The question addressed here is which biaxial strain in the (0001) plane gives MnFeCo4Ni2 (P3m1) a maximum atomic spin moment of 2.23 μB, with a tolerance of 0.02 μB. The answer is obtained from PBEsol calculations in the unnamed plane-wave code. Calculations are available only at the following settings: -2, -1, 0, +1 and +2 %.

The first run, at +1 %, gives 2.32 μB.

The result lies above the target. To establish which way the value moves, a further run is made at 0 %. It yields 2.23 μB. As this lies within the tolerance, the search terminates here.